Among 10 crystals that contain cadmium, we looked for one with a minimum direct gap of 2.5 eV, within 0.1 eV. The minimum direct gap was calculated with HSE06+D3(BJ) in VASP 6.6.1, candidate by candidate. The crystal structures had been relaxed with PBE before these calculations. We already had the mean atomic mass of all candidates. Here it is.

| candidate | structure | mean atomic mass (u) |
|---|---|---|
| CsCdF3 | cubic perovskite | 60.5 |
| ZnCdTeSe | R3m | 96.1 |
| Cd4Hg2Se5S | P3m1 | 106.5 |
| Cd5PbSe6 | P3m1 | 103.6 |
| Zn2CdSe2S | Cm | 72.2 |
| ZnCdGe2O6 | R3 | 41.9 |
| Be2CdHgS4 | P3m1 | 57.4 |
| ZnCdSn2O6 | R3 | 51.1 |
| Zn2CdS3 | P3m1 | 56.6 |
| ZnCdHgSe3 | P3m1 | 102.5 |

Earlier results for crystals that contain cadmium showed a pattern. Those with a higher mean atomic mass mostly had a smaller minimum direct gap. This guided the choice.

1. We started with ZnCdGe2O6. It gave 3.5 eV.
2. This was too high. We picked Zn2CdS3, with a higher mean atomic mass of 56.6 u. The result was 2.5 eV.

That was within the tolerance, so this crystal was the one sought. No more crystals were tried.